The task is to find the thickness of a hydrogen-capped film with (111) faces at which Ge (diamond) has an electron affinity of 3.92 eV, within 0.01 eV, using PBE+D3(BJ) in VASP 6.6.1. These calculations use structures previously relaxed with PBEsol. The choice is limited to 6.6, 9.8, 13.1 and 16.4 Å, since runs are possible only there.

Starting at 16.4 Å, the value is 4.07 eV. At the first setting, which lies at one end of those available, the value is too high. It follows that the next candidate is 9.8 Å. This run gives 4.01 eV. The step was in the right direction but too short. Going on to 6.6 Å gives 3.92 eV. That is close enough to 3.92 eV. The search needed three runs in all.